Choosing a crystal with a set longitudinal speed of sound from a group of crystals that contain copper

I wanted to find out which of 13 crystals that contain copper had a longitudinal speed of sound of 4.12 km/s, within 0.07 km/s. The candidates were calculated one at a time with EAM in LAMMPS 22 Jul 2025.

From earlier calculations, the mean nearest-neighbour distance of every candidate was already known. These values are listed below.

| candidate | mean nearest-neighbour distance (Å) |
|---|---|
| TaCu2 (P6/mmm) | 2.5125 |
| NiCu5AgPt (Pmm2) | 2.5427 |
| Co2Cu2Ag (R-3m) | 2.5340 |
| CuPt3 (Cu3Au type) | 2.6998 |
| CuAg (R-3m) | 2.7433 |
| CoCu3 (P6_3/mmc) | 2.5250 |
| Co2CuAg (P4mm) | 2.5401 |
| CoCuAu2 (C2/m) | 2.6777 |
| NiCu7Ag2Pt2 (Pmmm) | 2.5785 |
| Cu5Ag (P4/mmm) | 2.5717 |
| Co2Ni3Cu (Cm) | 2.4903 |
| Co10NiCu (P3m1) | 2.5013 |
| CoCu2 (C2/m) | 2.5202 |

Earlier results for crystals that contain copper showed that those with a larger mean nearest-neighbour distance mostly had a lower longitudinal speed of sound, and this was used to guide the choice of candidates. The first candidate was Co10NiCu, with a calculated longitudinal speed of sound of 5.50 km/s. Since the result was above the target, I moved to a larger mean nearest-neighbour distance and took CuPt3 (2.6998 Å). This gave 4.33 km/s. A straight line through the last two results put the target at a mean nearest-neighbour distance of about 2.7354 Å. Of the remaining candidates, CuAg came closest, with 2.7433 Å, and it gave 4.10 km/s. This was the crystal that was being looked for, so the search ended.